**Searching crystals that contain arsenic for a target band gap**

Our task is to find, among 13 crystals that contain arsenic, a crystal with a band gap of 0.77 eV, within 0.07 eV. Each candidate gets its own MS2 calculation in GPAW.

From earlier calculations we already have the mean nearest-neighbour distance of each candidate, and we put them in a table.

```
candidate       structure  mean nearest-neighbour distance (Å)
AlGaInAsP2           Pmm2                                 2.42
SnAs            rock salt                                 2.85
YAs             CsCl type                                 3.08
AlGaIn2As2P2         Fmm2                                 2.45
MgGeAsP        I2_12_12_1                                 2.42
Al2SbAs              P3m1                                 2.52
MgSiAs2             I-42d                                 2.42
Al2InAsP2            P3m1                                 2.43
In3SbAs2            I-4m2                                 2.68
AlAs          zinc blende                                 2.46
BaAuAs              P-6m2                                 2.90
AlAs            rock salt                                 2.62
BeGeAs2             I-42d                                 2.30
```

For crystals that contain arsenic, earlier results tell us something useful: when the mean nearest-neighbour distance is larger, the band gap is mostly smaller. So we let the mean nearest-neighbour distance steer the search.

1. Our first calculation, for YAs, gives a band gap of 0.00 eV.
2. The result is below the target, so we go for a smaller mean nearest-neighbour distance. With SnAs, at 2.85 Å, we get 0.00 eV.
3. Too low. We move to a smaller mean nearest-neighbour distance and take AlAs (rock salt), whose mean nearest-neighbour distance is 2.62 Å. It gives 0.00 eV.
4. Since we're below the target, we try AlGaInAsP2, with its smaller mean nearest-neighbour distance of 2.42 Å. It gives 1.68 eV.
5. A straight line through the last two results aims at a mean nearest-neighbour distance near 2.53 Å. So we run Al2SbAs, whose mean nearest-neighbour distance of 2.52 Å is the closest left, and get 0.91 eV.

We stop the search at this point. Every result so far, read together with the search rule, points to a mean nearest-neighbour distance from 2.52 Å to 2.62 Å. None of the remaining candidates sits in that interval. Of everything we computed, Al2SbAs comes closest with 0.91 eV.